# Selecting from crystals that contain boron by effective hole mass

We searched 11 crystals that contain boron for one with an effective hole mass of 0.8 mₑ, within 0.1 mₑ. Each candidate was calculated in turn with r2SCAN in VASP. The table below lists the band gap of each candidate from earlier calculations.

<table>
<tr><th>candidate</th><th>structure</th><th>band gap (eV)</th></tr>
<tr><td>GaInB2N4</td><td>Pm</td><td>1.047</td></tr>
<tr><td>GaB3P4</td><td>Cm</td><td>0.642</td></tr>
<tr><td>Al3B5N8</td><td>Cm</td><td>3.837</td></tr>
<tr><td>B6AsP5</td><td>Cm</td><td>1.336</td></tr>
<tr><td>NaBBr4</td><td>Cmcm</td><td>4.862</td></tr>
<tr><td>In2BP3</td><td>I-4m2</td><td>0.555</td></tr>
<tr><td>RbZn2BCl2O3</td><td>R32</td><td>4.352</td></tr>
<tr><td>B4AsP3</td><td>P-43m</td><td>1.390</td></tr>
<tr><td>GaIn4BN6</td><td>Cm</td><td>0.931</td></tr>
<tr><td>Al5B2N7</td><td>R3m</td><td>3.587</td></tr>
<tr><td>B6P5N</td><td>Cm</td><td>1.446</td></tr>
</table>

For crystals that contain boron, earlier results show that the effective hole mass is mostly larger where the band gap is larger. The search made use of this.

The first calculation, for GaInB2N4, gives 0.5 mₑ.

The value is too low. The next candidate, B6P5N, has a larger band gap of 1.446 eV and gives 0.3 mₑ.

With B6P5N, the value moved away from the target. The band gap is therefore not all that matters, and we continued the search. To raise the result, we chose Al5B2N7, whose band gap is larger (3.587 eV). This gives 0.8 mₑ.

It is therefore the crystal we were looking for. The search took three runs.